### Finding the pressure at which TaC (rock salt) reaches a chosen density

This part asks at which pressure the density of TaC (rock salt) comes to 15.11 g/cm³, with a tolerance of 0.02 g/cm³. To answer this, calculations were run with PET-OMAD-S in UPET. Only a fixed set of settings is available for the runs, namely 0, 2.5, 5, 7.5 and 10 GPa.

The first run, at 0 GPa, gives 14.64 g/cm³. The current result is too low. From physics it is known that pressure raises the density. Following this, the next run used 2.5 GPa and gave 14.76 g/cm³. A linear estimate from the last two runs gives about 9.8 GPa. The next run is therefore made at 10 GPa, the nearest available setting, and gives 15.10 g/cm³. This is within the tolerance of the target, so the search ends here.

Below, the runs are shown together in one table, in the same order as they were carried out.

```
pressure (GPa)  density (g/cm³)
0                         14.64
2.5                       14.76
10                        15.10
```